We look for the biaxial strain in the (001) plane that brings the minimum direct gap of Hg3SeS2 (C2) to 0.874 eV, with a tolerance of 0.008 eV. Each run uses PBE+D3 in SIESTA. The crystal structures were relaxed with PBE+D3(BJ) before these calculations. For this task, you pick your runs from -1, 0, +1 and +2 % and from nothing else.

Run one uses 0 % and returns 0.928 eV. Too high, and with only one point you cannot tell the direction. The next run, at −1 %, gives 0.879 eV. This lies within the tolerance, so the search stops.